## The pressure at which Mg2Pb (antifluorite) reaches a chosen volume per atom

At which pressure does the volume per atom of Mg2Pb (antifluorite) come to 25.6 Å³, within 0.1 Å³? This is determined here with r2SCAN calculations carried out in GPAW 26.7.0. Runs can be carried out only at 0, 1.5, 3 and 4.5 GPa, so the answer has to be found among these settings.

Starting at 0 GPa, the calculation returns 26.5 Å³. So far the value is too high. Since pressure lowers the volume per atom, the next setting should lie on the side that corrects this, and 1.5 GPa was chosen. It gave 25.6 Å³. This result lies close enough to the target, so no further runs are needed.